# Which pressure brings the bulk modulus of SrF2 (fluorite) to a set value

We look for the pressure that brings the bulk modulus of SrF2 (fluorite) to 127 GPa, allowing a deviation of 3 GPa. The runs are PBEsol calculations carried out in Quantum ESPRESSO 7.5. Here the available settings are 0, 3, 6 and 12 GPa, and results exist for no others.

We begin at 0 GPa and obtain 73 GPa. We started at one end of the available settings, and the value there is too low. Only the settings on the opposite side can help, so the next run uses 6 GPa and yields 100 GPa. Drawing a straight line through the last two results, we expect the target near 12.0 GPa. We therefore run at 12 GPa, the closest available setting, and obtain 126 GPa. With this result inside the tolerance, the search is finished.